Screening crystals that contain cadmium for a given longitudinal speed of sound

Which of 12 crystals that contain cadmium has a longitudinal speed of sound of 3.518 km/s, within 0.060 km/s? I calculate the longitudinal speed of sound one candidate at a time with PET-OMAD-S in UPET. Known mean nearest-neighbour distances from earlier calculations, one per candidate:

| candidate | structure | mean nearest-neighbour distance (Å) |
|---|---|---|
| Cd2Sn2As3P | C2 | 2.569 |
| Zn2Cd3Se2S3 | R3m | 2.423 |
| Zn3CdSe2S2 | P3m1 | 2.400 |
| AlInCdSe4 | I-4 | 2.471 |
| CdS | rock salt | 2.702 |
| Tl2CdTe4 | I-4 | 2.841 |
| ZnCd3TeSe2S | Cm | 2.493 |
| CdSe | wurtzite | 2.633 |
| Zn3CdS4 | P3m1 | 2.339 |
| Cd2Pb3Te2S3 | R3m | 2.903 |
| CdAgSb | half-Heusler | 2.837 |
| Mg2CdSeS2 | Cmc2_1 | 2.479 |

Guide for the choice: in earlier results for crystals that contain cadmium, crystals with a larger mean nearest-neighbour distance have mostly had a lower longitudinal speed of sound. The first candidate is Tl2CdTe4, and its longitudinal speed of sound comes out as 2.480 km/s. That is too low, so I turn to a crystal with a smaller mean nearest-neighbour distance: Cd2Sn2As3P, at 2.569 Å. It gives 4.027 km/s. From a straight line through the two latest results, the target lies near a mean nearest-neighbour distance of 2.658 Å. CdSe, with 2.633 Å, is closest and gives 3.528 km/s. The result is close enough to 3.518 km/s. I take this crystal as the answer.